We want to find the number of layers at which GaS (P6_3/mmc) has an ionisation energy of 6.28 eV, within 0.03 eV. The runs are done with PBE+D3(BJ), using VASP 6.6.1. It is worth stating the constraint explicitly: the only settings available for runs are 1, 2, 3 and 4 layers.

We begin at 4 layers and obtain 5.69 eV. The first run used a setting at one end of the available range, and its value came out too low. Only settings on one side remain, so the next run uses 3 layers. It gives 5.78 eV.

That moved toward the target without reaching it. The next run is further on, at 2 layers, and gives 5.94 eV. The step helped but fell short, so we push on to 1 layer, which yields 6.26 eV. This result is within the tolerance, so the search is finished.